A screen of films with (11-20) faces by ionisation energy

The search covers 14 films with (11-20) faces, looking for an ionisation energy of 6.3 eV with a tolerance of 0.1 eV. Each candidate is calculated separately with rev-vdW-DF2 in VASP 6.6.1. The crystal structures had been relaxed beforehand with PBEsol.

The following table collects the band gap of each candidate from earlier calculations.

\begin{tabular}{lrrr}
\hline
candidate & crystal structure & film & band gap (eV) \\
\hline
MgPbO3(11-20) & R3c & 10.8 Å & 0.854 \\
KYF4(11-20) & R-3m & 5.9 Å & 6.057 \\
NbCuO3(11-20) & R-3c & 10.3 Å & 0.921 \\
Pb2SeS(11-20) & R-3m & 4.3 Å & 1.542 \\
SnPbSeS(11-20) & R3m & 6.3 Å & 0.302 \\
ScInSe3(11-20) & P6\_3/mmc & 8.6 Å & 0.992 \\
AlInSbP(11-20) & R3m & 10.5 Å & 0.332 \\
Si3Ge(11-20) & R3m & 7.8 Å, H-capped & 1.208 \\
LiAlS2(11-20) & P3m1 & 11.3 Å & 2.413 \\
ScAlInN3(11-20) & P3m1 & 9.4 Å & 0.396 \\
ScAlN2(11-20) & R-3m & 9.1 Å & 0.913 \\
SnGeSiC(11-20) & P3m1 & 7.4 Å & 0.254 \\
GaAlN2(11-20) & P3m1 & 9.4 Å & 2.275 \\
Si2GeC(11-20) & P3m1 & 3.5 Å & 0.266 \\
\hline
\end{tabular}

Earlier results for films with (11-20) faces show that those with a larger band gap mostly have a higher ionisation energy, and this guides the choice of candidates.

Si2GeC(11-20) comes first and gives 4.8 eV.

The next candidate, GaAlN2(11-20), has a larger band gap of 2.275 eV, chosen because the last result was too low. Its result is 6.0 eV.

From a linear estimate, the target should correspond to a band gap of about 2.777 eV. Next is LiAlS2(11-20), whose band gap of 2.413 eV is nearest to that, giving 6.2 eV.

This crystal meets the target of 6.3 eV, so the search ends after three runs.